## Worked exercise: finding the share of Ti replaced by C that gives TiO2 (P6_222) a chosen mean nearest-neighbour distance

Exercise: find the share of Ti replaced by C for which the mean nearest-neighbour distance of TiO2 (P6_222) equals 1.4282 Å to within 0.0100 Å. We use PBE, as implemented in VASP 6.6.1. The calculations are limited to the settings 0, 33.3, 66.7 and 100 %.

The first run is at 0 %. It gives 1.8217 Å. The first setting lies at the end of the range. Its value is too high. So the search continues on the one side that is left, with 66.7 %. This gives 1.4293 Å. The value matches the target within the tolerance. The search is complete after two runs.